The uniaxial stress of NbMo2N3 (P-6) depends on the strain along [0001] under uniaxial stress. We seek the setting that gives 3.527 GPa, within 0.700 GPa, using calculations with PBEsol in VASP 6.6.1. Calculations are available only at the following settings: -1.5, -0.75, +0.75 and +1.5 %.

The first run, at -1.5 %, gives -7.023 GPa. We know from physics that more stretching needs more tensile stress. With the present value too low, the appropriate next setting is -0.75 %, and the calculation there gives -3.462 GPa.

From a linear estimate based on the last two runs, the target should be reached at about +0.72 %. The run at +0.75 %, the nearest possible setting, gives 3.367 GPa. This agrees with the target within the tolerance, and the search concludes.